Among 11 crystals that contain tantalum, a crystal with a formation energy of −0.301 eV/atom, to within 0.020 eV/atom, was sought. Candidates were calculated one after another with PET-MAD-S 1.6, using UPET.

Previously calculated values of the mean nearest-neighbour distance for the candidates were as follows.

```
candidate      structure  mean nearest-neighbour distance (Å)
TaNb6N7             R-3m                                 2.19
TaAl5             P6_322                                 2.78
TaNbWC3             I4mm                                 2.18
Ta2WMo3             Amm2                                 2.73
Ta2W3CN4          I4/mmm                                 2.15
TaW4Mo3             Cmmm                                 2.73
HfTa3WC5            Imm2                                 2.21
TiTaCu2          Heusler                                 2.66
Ba3Mg2Ta3Sb10       Amm2                                 2.95
Ta4NbC5            P-6m2                                 2.27
Ta2MoC3             C2/m                                 2.18
```

Earlier work on crystals that contain tantalum had shown a general tendency for a larger mean nearest-neighbour distance to accompany a higher formation energy, and the search followed this tendency. The first candidate was HfTa3WC5, whose formation energy came out as −0.634 eV/atom. Being too low, the result led to the choice of TiTaCu2, a crystal with a larger mean nearest-neighbour distance of 2.66 Å, which yielded 0.137 eV/atom. To lower the result, a candidate with a smaller mean nearest-neighbour distance was selected, namely Ta4NbC5 (2.27 Å). It gave −0.302 eV/atom. The crystal was therefore the one sought, and the search concluded.